## On the biaxial strain in the (110) plane required for a given mean nearest-neighbour distance of Si3N4 (Fd-3m)

Calculations with r2SCAN, performed in VASP, are used to determine the biaxial strain in the (110) plane at which Si3N4 (Fd-3m) attains a mean nearest-neighbour distance of 1.817 Å, to within 0.002 Å. The set of settings at which calculations were possible is limited to -1.6, -0.8, 0, +0.8 and +1.6 %.

Calculated at 0 %, the value is 1.803 Å. The value obtained so far is too low. Since stretching a crystal usually moves its atoms apart, the next run uses +0.8 %, which gives 1.810 Å. Drawing a straight line through the two most recent results suggests about +1.60 %. The run is therefore made at +1.6 %, the nearest available setting, and yields 1.818 Å. This lies within the tolerance around the target of 1.817 Å, and the search ends after three runs.